# Matching a wanted minimum direct gap among crystals that contain caesium

Among 13 crystals that contain caesium, I looked for a minimum direct gap of 3.66 eV to within 0.20 eV, calculating one candidate at a time with GLLB-SC in GPAW. Before these calculations, I had relaxed the crystal structures with PBEsol. I started from the known mean atomic mass of each candidate:

<table>
<tr><th>candidate</th><th>structure</th><th>mean atomic mass (u)</th></tr>
<tr><td>CsAuO2</td><td>Cmcm</td><td>90.47</td></tr>
<tr><td>CsAuCl3</td><td>I4/mmm</td><td>87.25</td></tr>
<tr><td>Cs2PbCl6</td><td>Fm-3m</td><td>76.19</td></tr>
<tr><td>Cs2AgBiBr6</td><td>Fm-3m</td><td>106.21</td></tr>
<tr><td>Cs2LiIrC6N6</td><td>Fm-3m</td><td>38.82</td></tr>
<tr><td>CsPbI3</td><td>cubic perovskite</td><td>144.16</td></tr>
<tr><td>Cs4TiSnCl12</td><td>P4/mmm</td><td>62.42</td></tr>
<tr><td>CsPbCl3</td><td>cubic perovskite</td><td>89.29</td></tr>
<tr><td>Cs2PdC2</td><td>P-3m1</td><td>79.25</td></tr>
<tr><td>Cs2AgSbF6</td><td>Fm-3m</td><td>60.94</td></tr>
<tr><td>Cs2Tl2I3Cl3</td><td>R3m</td><td>116.16</td></tr>
<tr><td>CsAgO</td><td>I4/mmm</td><td>85.59</td></tr>
<tr><td>Cs2YAgCl6</td><td>Fm-3m</td><td>67.53</td></tr>
</table>

Earlier results offer a useful hint for crystals that contain caesium. Those with a higher mean atomic mass mostly have a smaller minimum direct gap, so I chose with that in mind.

1. I began with Cs2AgSbF6 and got 5.05 eV.
2. Since the value is too high, I chose Cs2PdC2, with a mean atomic mass of 79.25 u, which is higher. The result is 3.50 eV.

This is the crystal I was looking for, and the search ends after two runs.